**Searching among crystals with the antifluorite structure for a target minimum optical phonon frequency**

Using PET-OMat-S in UPET, we calculate the minimum optical phonon frequency of 15 crystals with the antifluorite structure one by one until a value of 234.9 cm⁻¹, within 6.0 cm⁻¹, is found. The mean nearest-neighbour distance of each candidate is known from earlier calculations and is listed in the following table.

```
candidate  mean nearest-neighbour distance (Å)
Ca2C                                    2.7131
Pt2Si                                   2.4822
In2Au                                   2.8782
Ga2Pt                                   2.6069
Ag2Pb                                   2.9192
Cu2Ru                                   2.4789
Al2Pb                                   2.9955
Ru2P                                    2.3997
In2Pb                                   3.2191
Ir2P                                    2.4207
Mg2C                                    2.3654
Mg2Pb                                   2.9929
Co2Si                                   2.2851
Al2Ir                                   2.5534
Cu2C                                    2.1534
```

Earlier results for crystals with the antifluorite structure show a tendency for the minimum optical phonon frequency to be lower when the mean nearest-neighbour distance is larger. This is used to guide the selection.

1. Starting with Ag2Pb, we obtain a minimum optical phonon frequency of 74.1 cm⁻¹.
2. The value falls short of the target, so we turn to a smaller mean nearest-neighbour distance and calculate Co2Si (2.2851 Å), which yields 236.6 cm⁻¹.

The search thus ends with this crystal, which meets the target within the tolerance.